Among 12 crystals of four elements, we look for a formation energy of -2.9450 eV/atom within 0.1000 eV/atom. Candidates are run one after another, with r2SCAN in the unnamed plane-wave code. We already have the volume per atom of every candidate from earlier calculations. The table shows them.

| candidate | volume per atom (Å³) |
|---|---|
| Ni5Cu4Pd3Sn4 (Pmmm) | 13.9 |
| Cu2Ag2SO (Cmm2) | 18.4 |
| ZnCu2GeSe4 (I-4) | 21.8 |
| Cu2Ag2TeO6 (C2/m) | 13.7 |
| TiTaVAl5 (P4/mmm) | 15.5 |
| AlGaInP3 (Imm2) | 22.1 |
| LaHfNO2 (Imma) | 13.9 |
| ZrHfMo2N4 (P2/m) | 11.0 |
| Zr2SiGeO8 (Imm2) | 10.7 |
| WMoSi2Ge2 (Cmmm) | 14.2 |
| Sr2TiSnO6 (Pmm2) | 12.7 |
| Sr4TaAlO8 (C2/m) | 13.7 |

Earlier results show a trend for crystals of four elements. A larger volume per atom usually comes with a higher formation energy. We choose candidates with this in mind.

We start with Ni5Cu4Pd3Sn4, which gives -0.1285 eV/atom. Too high. Next is Zr2SiGeO8, whose volume per atom is smaller, at 10.7 Å³. The result is -2.8663 eV/atom. That matches -2.9450 eV/atom. The search ends after two runs.